The question here is at which share of Sr replaced by Mg the lattice parameter c of Sr (hcp) reaches 7.1468 Å, within 0.0900 Å. We answer it with r2SCAN calculations in VASP. The list of possible settings is short: 0, 12.5, 50 and 75 %. Nothing outside that list can be run.

The first run is at 12.5 %, and it gives 6.7737 Å. That is too low, and from one run we can't tell which way to go. So we try 75 % as well, which gives 5.3552 Å. That step went the wrong way, so we go to the other side, to 0 %. It gives 7.1681 Å. That is within the tolerance, and the search stops after three runs.